Let's find, for Sn2SeS3 (P2_1/m), the biaxial strain in the (001) plane at which the volume per atom is 22.711 Å³, allowing 0.030 Å³ either way. The calculations are done with PBE+D3(BJ) in VASP. Before guessing, remember that the setting can only be -2.25, -1.5, -0.75 and 0 %, because those are the runs we are able to do.

First we try 0 %, which gives 23.299 Å³. We are too high at this point. The physics helps here: stretching a crystal usually gives it more volume. So we move to −0.75 %, and that gives 23.111 Å³. Put a straight line through the last two results and it crosses the target around −2.35 %. The closest setting on offer is −2.25 %, which gives 22.702 Å³. So we are within the tolerance of the target and can stop here.